# Biaxial strain in the (001) plane as a handle on the mean nearest-neighbour distance of Ge4SnSe5 (Cm)

For Ge4SnSe5 (Cm), we want the biaxial strain in the (001) plane that gives a mean nearest-neighbour distance of 2.6345 Å within 0.0020 Å. Calculations with LDA in CP2K 2026.2 settle this. The set of possible settings is limited to -3, -2, -1 and 0 %.

Our first run is at 0 %. It yields 2.6469 Å. The current result is too high. We know that stretching a crystal usually moves its atoms apart, so we move to -1 %, and the value there is 2.6333 Å. The result lies within the tolerance, and the search is done after two runs. An interpolation between the runs puts the exact value of 2.6345 Å at about -0.91 %.